**Finding the biaxial strain in the (001) plane that gives TiO2 (I4_1/amd) a target minimum direct gap**

The task is to find the biaxial strain in the (001) plane that puts the minimum direct gap of TiO2 (I4_1/amd) at 2.35 eV, with a tolerance of 0.01 eV. We calculate with PBE, using GPAW 26.7.0. The available settings are -1, 0, +1 and +2 %. There are no runs at any other setting.

The first run is at 0 % and gives 2.42 eV.

That is too high, and one run does not tell us which way to go. So a second run at -1 %: it gives 2.49 eV.

A straight line through the last two runs reaches the target at about +1.0 %. The nearest available setting is +1 %, which gives 2.37 eV.

Closer, but not there yet. Further in the same direction, at +2 %, we get 2.32 eV.

The results for +1 % and +2 %, two neighbouring settings, lie on either side of 2.35 eV. Neither is within the tolerance. Closest is +1 %, at 2.37 eV. Joining the two results with a straight line, the target is reached at about +1.4 %.